# Finding the biaxial strain in the (100) plane at which ZnCdCl4 (C2/m) reaches a target mean nearest-neighbour distance

We determine at what biaxial strain in the (100) plane the mean nearest-neighbour distance of ZnCdCl4 (C2/m) comes to 2.5151 Å within a tolerance of 0.0010 Å. The calculations are carried out with PET-MAD-S 1.6+D3(BJ) in UPET 0.3.1. Within the present set of calculations, the setting can take only the values -1.2, 0, +1.2 and +2.4 %, and values in between are not accessible.

At 0 %, the starting point of the search, the result is 2.4984 Å. As the current result is too low and stretching a crystal usually moves its atoms apart, the search continues on the side this indicates, with +1.2 %. That run gives 2.5065 Å. Fitting a straight line to the last two results suggests a setting of about +2.5 %. The run at +2.4 %, which is closest to this estimate, gives 2.5152 Å. The target of 2.5151 Å is thus met within the tolerance, which concludes the search.